The goal here is to find, among 14 films with (11-20) faces, a crystal with a surface energy of 0.59 J/m², within 0.10 J/m². Each candidate is calculated separately with PET-OMAD-S in UPET. For each candidate we already have the mean nearest-neighbour distance from previous calculations:

```
candidate        crystal structure    film  mean nearest-neighbour distance (Å)
CdS(11-20)               NiAs type   3.8 Å                                 2.61
TiNbCN(11-20)                  R3m   9.3 Å                                 2.07
InCuTeS(11-20)                 R3m   8.4 Å                                 2.40
NbMo2CN2(11-20)               P3m1   4.4 Å                                 2.05
Zr2SN2(11-20)             P6_3/mmc   7.1 Å                                 2.17
TaN(11-20)                 WC type   8.7 Å                                 2.13
BiP(11-20)                     R3m   6.1 Å                                 2.61
ScAl2P3(11-20)               P-6m2   3.6 Å                                 2.40
Ga3AlAs4(11-20)               P3m1  10.0 Å                                 2.43
SiC7(11-20)                   P3m1   5.3 Å                                 1.43
MgBe2As2(11-20)              P-3m1   3.8 Å                                 2.30
Zn2TeS(11-20)                  R3m   4.0 Å                                 2.33
In3SbAs2(11-20)               P3m1   4.4 Å                                 2.64
MoP(11-20)                 WC type   8.1 Å                                 2.40
```

Earlier results for films with (11-20) faces show that those with a larger mean nearest-neighbour distance mostly have a lower surface energy. We use this to guide the choice of the next candidate.

For MoP(11-20), the first candidate, the calculated surface energy is 2.56 J/m². That is too high. Moving to a larger mean nearest-neighbour distance, we take In3SbAs2(11-20), whose mean nearest-neighbour distance is 2.64 Å. Its result is 0.41 J/m². Too low. The next choice is CdS(11-20), with a smaller mean nearest-neighbour distance of 2.61 Å, and it yields 0.20 J/m². The result for CdS(11-20) moved away from the target, against the rule of thumb. So the mean nearest-neighbour distance is not all that counts. The search goes on. Since the result is below the target, we look for a smaller mean nearest-neighbour distance. Ga3AlAs4(11-20), at 2.43 Å, gives 0.62 J/m². This crystal is the one we were looking for, so the search ends after four runs.